We sought, among 13 crystals of space group P3_121, a crystal with a density of 3.05 g/cm³ to within 0.50 g/cm³. Candidates were calculated one after another with r2SCAN using VASP.

Below, each candidate is listed together with its known mean atomic mass.

| candidate | mean atomic mass (u) |
|---|---|
| B | 10.8 |
| Cu | 63.5 |
| Sn | 118.7 |
| Ga | 69.7 |
| W | 183.8 |
| Ta | 180.9 |
| Ag | 107.9 |
| Ti | 47.9 |
| Pd | 106.4 |
| SiO2 | 20.0 |
| Ba | 137.3 |
| Y | 88.9 |
| Co | 58.9 |

Earlier results establish a tendency within crystals of space group P3_121: those with a higher mean atomic mass mostly have a higher density. The candidates were chosen with this in mind.

For Y, the first candidate, the calculation yields 4.43 g/cm³.

With the value above the target, the search moved to Ga, a crystal with a lower mean atomic mass (69.7 u), which gives 6.21 g/cm³.

The result for Ga runs counter to the rule of thumb, and the mean atomic mass therefore cannot be the only consideration. To lower the result, we selected a crystal with a lower mean atomic mass: Ti, at 47.9 u. Its calculation yields 4.59 g/cm³.

A straight line through the two most recent results meets the target at a mean atomic mass near 27.2 u. The nearest remaining candidate, SiO2 with 20.0 u, gives 2.64 g/cm³.

The result for SiO2, 2.64 g/cm³, lies within the tolerance, and the search ends after four runs.